The search covers 10 crystals that contain mercury for a Fermi velocity of 2.72 ×10⁵ m/s ± 0.20 ×10⁵ m/s. Each candidate is calculated separately with PBE in the unnamed plane-wave code. Earlier calculations give the volume per atom for each candidate:

<table>
<tr><th>candidate</th><th>structure</th><th>volume per atom (Å³)</th></tr>
<tr><td>Mn2HgSi</td><td>P4/mmm</td><td>14.25</td></tr>
<tr><td>MnHg</td><td>CsCl type</td><td>18.37</td></tr>
<tr><td>MnNi2Hg</td><td>Heusler</td><td>13.97</td></tr>
<tr><td>GdMgHgPt</td><td>F-43m</td><td>21.44</td></tr>
<tr><td>CdHgTeS</td><td>P4/mmm</td><td>25.28</td></tr>
<tr><td>BeHgS2</td><td>P4/mmm</td><td>17.86</td></tr>
<tr><td>Ta2HgMo</td><td>Heusler</td><td>18.06</td></tr>
<tr><td>FeHgPt2</td><td>P4/mmm</td><td>16.10</td></tr>
<tr><td>TiCo2Hg</td><td>Heusler</td><td>13.91</td></tr>
<tr><td>Mn2HgSn</td><td>Pmmm</td><td>18.03</td></tr>
</table>

Earlier results for crystals that contain mercury mostly pair a larger volume per atom with a higher Fermi velocity. The next candidate is chosen on that basis.

Candidate one, CdHgTeS, yields 6.96 ×10⁵ m/s.

The value is too high. FeHgPt2, whose volume per atom is smaller at 16.10 Å³, gives 4.59 ×10⁵ m/s.

TiCo2Hg follows, chosen for its smaller volume per atom of 13.91 Å³. Result: 2.77 ×10⁵ m/s.

That meets the target within the tolerance. This crystal is the one sought, and the search ends here.